The question is which of 10 crystals of the Cu3Au type has a volume per atom of 11.235 Å³, within 0.300 Å³. The volume per atom is calculated with SevenNet-0 in SevenNet, one candidate at a time. The mean atomic mass of each candidate is already known and listed below.

| candidate | mean atomic mass (u) |
|---|---|
| YIn3 | 108 |
| Ti3Cu | 52 |
| AuPt3 | 196 |
| NbAg3 | 104 |
| FePt3 | 160 |
| FeCo3 | 58 |
| FeNi3 | 58 |
| LaPd3 | 115 |
| Ni3Si | 51 |
| FePd3 | 94 |

Earlier results show a trend among crystals of the Cu3Au type: the mean atomic mass and the volume per atom mostly rise together, so a higher mean atomic mass points to a larger volume per atom. The candidates are chosen accordingly. For Ni3Si, the first candidate, the result is 10.681 Å³. This is too low, so a crystal with a higher mean atomic mass is next: FeNi3, with 58 u. It gives 11.040 Å³. This crystal is the one sought, which ends the search after two runs.